Runs with revPBE in GPAW 26.7.0 determine the strain along [0001] under uniaxial stress at which SiC (wurtzite) has a uniaxial stress of −6.49 GPa, within 1.00 GPa. Only the settings -2.4, -1.2, +1.2 and +2.4 % are available for this search.

At −2.4 %, the first calculation gives −12.69 GPa. So far the result is too low, and more stretching needs more tensile stress. The next run therefore uses +1.2 % and yields 5.97 GPa. A straight line through the two latest results meets the target near −1.2 %. The closest available setting is −1.2 %, which gives −6.25 GPa. This meets the target of −6.49 GPa within the tolerance, so no further run follows.